# Picking one of the crystals of four elements by its band gap

Among 12 crystals of four elements, which one has a band gap close to 1.19 eV? We accept anything within 0.10 eV. Each run is an LDA calculation in GPAW. All structures had already been relaxed with PBE. The values here were calculated on those structures. Before any run, we have the mean atomic mass of each candidate. It is listed below.

| candidate | structure | mean atomic mass (u) |
|---|---|---|
| LaNi2SnPb | I4mm | 116 |
| AlGa2AuP4 | Pm | 61 |
| Al6Sb2As3P | Cm | 55 |
| ScRe5Sn2C2 | I4/mmm | 124 |
| SrCaTi2O6 | I4mm | 32 |
| CsKPdBr4 | Pmmm | 85 |
| Co4Ni2Cu5Pt | Pmm2 | 72 |
| YTaGe2O8 | I-4m2 | 45 |
| KScSn2O6 | P4/mmm | 42 |
| BaSrHf2O6 | I-42m | 68 |
| CsScW2O8 | P-3m1 | 56 |
| YAl3Ga2N6 | Cm | 33 |

We can lean on earlier results for crystals of four elements. In those, the band gap is mostly smaller where the mean atomic mass is higher. So we pick candidates with that in mind.

The search begins with AlGa2AuP4. Its band gap is 0.00 eV.

That is too low. So we want a crystal whose mean atomic mass is lower. We take KScSn2O6, with a mean atomic mass of 42 u. It gives 1.12 eV.

That result falls inside the tolerance. The search ends here with this crystal, after two runs.